Using GPAW with r2SCAN+D3(BJ), we search for the strain along [11-20] under uniaxial stress at which TaS2 (R-3m) reaches a mean nearest-neighbour distance of 2.4654 Å, within 0.0006 Å. Calculations are available only at the following settings: -3, -2, -1 and 0 %.

A first run at -1 % yields 2.4611 Å.
The value so far is too low. Since stretching a crystal usually moves its atoms apart, the next setting should lie on the side this indicates, so we try 0 %. It gives 2.4651 Å.
That is close enough to 2.4654 Å, and the search stops after two runs.